The question is at which biaxial strain in the (001) plane the minimum direct gap of Al2InP3 (Cmc2_1) reaches 2.13 eV, within 0.01 eV. Calculations with PBE in GPAW answer it. Calculations are available only at -2.25, -1.5, -0.75 and 0 %.

The initial run at 0 % yields 1.88 eV. The first run, at the extreme end of the available settings, gives a value below the target, so only the settings on one side remain. The next is -1.5 %, which gives 2.10 eV. The direction was right but the step too small, so -2.25 % is tried next, giving 2.13 eV. The result meets the target of 2.13 eV within the tolerance, so the search stops here.

The following table gives all runs in the order of their execution.

| strain (%) | minimum direct gap (eV) |
|---|---|
| 0 | 1.88 |
| -1.5 | 2.10 |
| -2.25 | 2.13 |